### Picking a crystal with a set ionisation energy from films with (110) faces that contain sulfur

Calculations with PBE, run in the unnamed code, are made one candidate at a time to find which of 12 films with (110) faces that contain sulfur reaches an ionisation energy of 6.48 eV, within 0.06 eV. The table lists the mean nearest-neighbour distance of each candidate, taken from earlier calculations.

```
candidate        crystal structure                    film  mean nearest-neighbour distance (Å)
ZnS(110)               zinc blende                  11.6 Å                               2.3115
Cd2SeS(110)                      –   9 Å, S at the surface                               2.5492
Ga2Ag2S3O(110)                   –   8 Å, O at the surface                               2.1675
SnSeS(110)                    Imma                  13.5 Å                               2.6073
BeS(110)               zinc blende                  12.1 Å                               2.0735
Ga2Ag2SeS3(110)                  –  8 Å, Se at the surface                               2.3699
TaAgS3(110)                   Cmcm                   9.9 Å                               2.4289
Pb2SeS(110)                   P4mm                  18.4 Å                               2.8366
ReMoTe2S2(110)                Imm2                  10.2 Å                               2.4743
NaLuSeS(110)                I4_1md                  11.9 Å                               2.6709
Pb7SeS6(110)                  C2/m                   8.3 Å                               2.7355
Ga2Ag2TeS3(110)                  –  8 Å, Te at the surface                               2.3979
```

The choice here is guided by earlier results for films with (110) faces that contain sulfur: a larger mean nearest-neighbour distance mostly comes with a lower ionisation energy. We start with Cd2SeS(110), which gives 5.85 eV. The result lies below the target. The next candidate therefore has a smaller mean nearest-neighbour distance: ZnS(110), at 2.3115 Å, which gives 6.08 eV. Too low. A smaller mean nearest-neighbour distance should help, so Ga2Ag2S3O(110) (2.1675 Å) comes next and yields 5.59 eV. Contrary to the rule of thumb, Ga2Ag2S3O(110) took the value further from the target. The mean nearest-neighbour distance is clearly not all that counts, and the search continues. To bring the value up, the search moves to a smaller mean nearest-neighbour distance. With 2.0735 Å, BeS(110) is chosen, and it gives 6.49 eV. The result is close enough to 6.48 eV, so this crystal is the one the search was looking for.